We look for the pressure at which Al4O5 (Cmcm) has a lattice parameter c of 12.0142 Å. A deviation of up to 0.0070 Å is accepted. The calculations use PBEsol in the unnamed code. Runs can be carried out at 0, 2.5, 5, 7.5 and 10 GPa and at no other settings.

A first calculation at 0 GPa yields 12.0435 Å. The last value was too high. It is known that pressure usually shortens the lattice parameters. We therefore try 5 GPa. With this setting the result is 11.9763 Å. A straight line through the two latest runs suggests about 2.2 GPa. The run is made at 2.5 GPa, the closest available setting. It gives 12.0110 Å. The result falls inside the tolerance. The search is complete.

The runs described above are summarized in the next table. Their order is the order in which they were made.

```
pressure (GPa),c (Å)
0,12.0435
5,11.9763
2.5,12.0110
```